An in-plane stress of −3.59 GPa, within 0.30 GPa, was sought for AlGa5P6 (C222) by varying the biaxial strain in the (001) plane. All runs were performed with PBEsol in the unnamed code. The settings available for the runs are limited to -2.4, -1.2, +1.2 and +2.4 %.

A first run was made at +1.2 % and gave 1.59 GPa.

Because more stretching needs more tensile stress, a value that is too high indicates on which side the next setting should lie. Accordingly, −2.4 % was tried, with a result of −3.59 GPa.

With this, the target was reached to within the tolerance after two runs in total.